The question was which of 12 crystals of four elements had a density of 9.888 g/cm³, within 0.200 g/cm³. We calculated the density one candidate at a time, with SevenNet-0 in SevenNet. What we knew going in was the mean atomic mass of each candidate, shown below.

\begin{tabular}{lrr}
\hline
candidate & structure & mean atomic mass (u) \\
\hline
AlIn2BN4 & P3m1 & 40.43 \\
In6IrSn2O8 & Fm-3m & 73.33 \\
SiSbAsO7 & P6\_3 & 33.68 \\
Ba3Ti2RuO9 & P4/mmm & 50.19 \\
Ga6BiPO14 & R3m & 40.10 \\
Mg2SiGeN4 & P2\_1 & 25.67 \\
HfTiNb2O8 & Pm & 45.01 \\
Sr2WTeO8 & I-4 & 51.22 \\
Li2CdSnS4 & Pmn2\_1 & 46.66 \\
Hf2TiCN2 & P-3m1 & 74.15 \\
KYZn6P5 & I4mm & 51.93 \\
Zn6Te3SeS2 & P31m & 76.51 \\
\hline
\end{tabular}

Among crystals of four elements, earlier results showed a higher mean atomic mass mostly going with a higher density, and that guided which candidate we picked.

We started with Hf2TiCN2, which gave 10.880 g/cm³. The value was too high. Next came KYZn6P5, a crystal with a lower mean atomic mass (51.93 u), and it gave 4.316 g/cm³. Going by a straight line through the two latest results, we wanted a mean atomic mass near 70.79 u. That pointed to In6IrSn2O8, with 73.33 u, which gave 7.301 g/cm³. The search came up empty. What we had computed, together with the rule behind the search, put the wanted mean atomic mass between 73.33 u and 74.15 u. When we went through the candidates not yet tried, none of them had a mean atomic mass in that interval. Our closest result was 10.880 g/cm³, for Hf2TiCN2.